Setting the mean nearest-neighbour distance of AlAs (zinc blende) through the choice of share of As replaced by Sb

At which share of As replaced by Sb does the mean nearest-neighbour distance of AlAs (zinc blende) come to 2.58 Å, within 0.01 Å? This is determined with PET-MAD-S 1.6 in UPET 0.3.1. Calculations are available only at 0, 25, 50, 75 and 100 %.

Starting at 0 %, the result is 2.46 Å.

The first run, at the limit of the available settings, gave too low a value. Only the settings on one side are left, and 50 % is tried next: 2.54 Å.

A linear estimate from the last two runs puts the target at about 75 %. The nearest setting available is 75 %, which gives 2.57 Å.

The result matches the target of 2.58 Å within tolerance, and no further runs are needed.